Which biaxial strain in the (001) plane gives Bi2Sb2P3I3 (Cm) the right in-plane stress

At which biaxial strain in the (001) plane does Bi2Sb2P3I3 (Cm) reach an in-plane stress of -0.5 GPa, within 0.1 GPa? We answer that by running PBE+D3(BJ) calculations in VASP. Keep in mind that the choices are -1, -0.5, +0.5 and +1 %. We can't do a run at any other setting.

First try: -0.5 %, which gives -0.2 GPa. So far the result is too high. The physics helps here: more stretching needs more tensile stress. Following that, we pick -1 %, which comes out at -0.5 GPa. That lands inside the tolerance around the target of -0.5 GPa, so we stop.